Here we search 9 crystals of the Cu3Au type that contain silver for one whose bulk modulus comes to 109.3 GPa within 6.0 GPa. Calculations with PBEsol in GPAW are run for one candidate at a time. Before starting, it helps to look at the formation energy of the candidates, which earlier calculations have already provided.

| candidate | formation energy (eV/atom) |
|---|---|
| Ti3Ag | 0.0611 |
| MgAg3 | -0.1719 |
| Al3Ag | 0.0204 |
| InAg3 | -0.0666 |
| AgPt3 | 0.0265 |
| Ag3Sb | 0.0181 |
| Fe3Ag | 0.3439 |
| AgMo3 | 0.3695 |
| FeAg3 | 0.3855 |

To choose among the candidates, we relied on a trend seen in earlier results for crystals of the Cu3Au type that contain silver: a higher formation energy mostly goes with a higher bulk modulus.

Our first choice is Fe3Ag, with a calculated bulk modulus of 179.5 GPa. We need to bring the value down, so the next crystal should have a lower formation energy. We pick Ti3Ag (0.0611 eV/atom) and get 127.7 GPa. If the result changes linearly with the formation energy through the last two points, the target lies at about -0.0394 eV/atom. We therefore take InAg3, whose formation energy of -0.0666 eV/atom is the closest left, and get 106.5 GPa. This is the crystal we were looking for, so the search ends here after three runs.